We search 12 crystals of three elements for a transverse speed of sound of 3.00 km/s, within 0.07 km/s. Candidates are calculated one by one with MACE-MPA-0 in MACE. From earlier calculations, the candidates have these volumes per atom:

| candidate | volume per atom (Å³) |
|---|---|
| NiIrSi2 (Pmm2) | 12.6 |
| TaMoN2 (Pmm2) | 10.5 |
| CoPt3Si8 (Pmmm) | 15.5 |
| GaIn3Sb4 (Amm2) | 34.5 |
| ZrHfO4 (I-4m2) | 14.6 |
| Lu2MgAl (Heusler) | 23.6 |
| Ta3V2N5 (Amm2) | 10.1 |
| Nb2CrSi6 (C222) | 13.9 |
| CePdSn (half-Heusler) | 25.9 |
| Ta3Nb3Si4 (Amm2) | 15.4 |
| Zr2AlRu3 (P-3m1) | 16.2 |
| NiCu2Ag (P4mm) | 13.3 |

Earlier results for crystals of three elements link the two properties: a larger volume per atom usually means a lower transverse speed of sound. We use this to choose.

The first calculation, for TaMoN2, gives a transverse speed of sound of 3.62 km/s. Since the value is too high, the next candidate has a larger volume per atom. That is Ta3Nb3Si4, with 15.4 Å³. Its result is 3.56 km/s. That is too high. So we take a crystal with a larger volume per atom: Zr2AlRu3, at 16.2 Å³. It gives 3.39 km/s. The result exceeds the target, so a larger volume per atom is needed. Lu2MgAl has 23.6 Å³ and gives 2.22 km/s. This search found nothing. The target was 3.00 km/s. Read with the search rule, the results so far put the volume per atom of the wanted crystal between 16.2 Å³ and 23.6 Å³. No remaining candidate has a volume per atom in that range. The nearest result was 3.39 km/s, for Zr2AlRu3.